### Crystals that contain tin selected by their band gap

We ask which of 9 crystals that contain tin has a band gap of 2.11 eV, within 0.20 eV. The band gap is calculated with PBE0@PBE in GPAW, one candidate at a time. The crystal structures entering these calculations had been relaxed with r2SCAN in a prior step.

The following table gives the mean atomic mass, already available for all candidates.

\begin{tabular}{lrr}
\hline
candidate & structure & mean atomic mass (u) \\
\hline
ZnAg2SnS4 & I-42m & 66 \\
MgSnTeSe & P3m1 & 87 \\
HfGe4SnO8 & P2/m & 51 \\
GeSnSeS3 & P1 & 61 \\
Si7Sn & I-42m & 39 \\
GeSn2Te2Se & P3m1 & 107 \\
CdSi2SnO7 & C2 & 36 \\
Mg2GeSnO6 & R3 & 34 \\
Si3Ge5Sn2 & Imm2 & 68 \\
\hline
\end{tabular}

Among crystals that contain tin, a higher mean atomic mass has mostly gone together with a smaller band gap in earlier results, and the search makes use of this.

Starting with GeSnSeS3, we obtain a band gap of 3.63 eV.

Since the value is too high, we move to a crystal with a higher mean atomic mass, namely Si3Ge5Sn2 at 68 u. Its result is 1.37 eV.

Drawing a straight line through the two most recent results, the target corresponds to a mean atomic mass of roughly 66 u. Of the candidates left, ZnAg2SnS4 (66 u) is nearest, and its result is 2.01 eV.

Since this result falls within the tolerance, this is the crystal that was sought, found after three runs.